**Locating the strain along [001] under uniaxial stress that gives SiO2 (rutile) a chosen band gap**

The aim is to find the strain along [001] under uniaxial stress at which the band gap of SiO2 (rutile) reaches 4.6 eV, to within 0.1 eV. Calculations with PBE in VASP are used for this. Calculations are restricted to -3, -1.5, 0, +1.5 and +3 %, with no values in between.

The first run, at -1.5 %, gives 5.2 eV. This lies above the target, and one point gives no direction. A second run at +1.5 % returns 4.8 eV. From the last two runs, a linear estimate places the target at roughly +3.0 %. The run at +3 %, the nearest setting, yields 4.6 eV. This is within the tolerance, so the search ends.